## Finding a crystal with a chosen mean nearest-neighbour distance among crystals of space group Pmm2

We search 10 crystals of space group Pmm2 for a mean nearest-neighbour distance of 2.8060 Å, within 0.0300 Å, calculating one candidate at a time with r2SCAN in the unnamed plane-wave code. Here is the mean atomic mass for all the candidates, known before we begin:

```
candidate	mean atomic mass (u)
AlCuRh2	74
PtIrW2	189
CuAu2Pd3Sn2	127
SiGe2C	46
SrHgPBr	100
MnFe2Ni6Pd3	70
Zr2WMoSi4Ge4	72
HfTi2MoN4	53
TaMoN2	76
Ti2TaNi6Pt3	101
```

Earlier results for crystals of space group Pmm2 show that those with a higher mean atomic mass mostly have a larger mean nearest-neighbour distance. We use that to pick which candidate to try.

Our first calculation, for AlCuRh2, gives a mean nearest-neighbour distance of 2.5738 Å. The result is below the target, so we go for a higher mean atomic mass. With Ti2TaNi6Pt3, at 101 u, we get 2.5844 Å. Since we're below the target, we try CuAu2Pd3Sn2, with its higher mean atomic mass of 127 u. It gives 2.8039 Å. This crystal meets 2.8060 Å, and we need to look no further.